# The biaxial strain in the (010) plane at which Zn3PbTe2Se2 (Cm) attains a prescribed density

This section seeks the biaxial strain in the (010) plane for which Zn3PbTe2Se2 (Cm) attains a density of 6.31 g/cm³, allowing a deviation of 0.02 g/cm³. The density is calculated with PBEsol using VASP 6.6.1. Runs were possible at -2.4, -1.2, 0, +1.2 and +2.4 % only, and the discussion below is confined to these settings.

The search begins at 0 %, where the result is 6.13 g/cm³.

At −1.2 %, the calculation gives 6.21 g/cm³. This setting was selected because the preceding value was too low and because stretching a crystal usually lowers its density.

Linear estimation from the two latest runs suggests a setting of about −2.7 %. The nearest available choice, −2.4 %, is calculated next and yields 6.30 g/cm³.

The result agrees with the target of 6.31 g/cm³ to within the tolerance, so no further runs are required.